### Tuning the density of CoNiRuSi6 (P3m1) through the biaxial strain in the (0001) plane

To find where the density of CoNiRuSi6 (P3m1) equals 5.014 g/cm³ within 0.008 g/cm³, we vary the biaxial strain in the (0001) plane and calculate each setting with MACE-MPA-0 in MACE. We compute this quantity only at 0, +1, +2 and +3 %.

At +2 %, the calculation yields 5.072 g/cm³. With the current value too high, we turn to +3 %, because stretching a crystal usually lowers its density. This run yields 5.018 g/cm³. This result lies within the tolerance, and the search ends.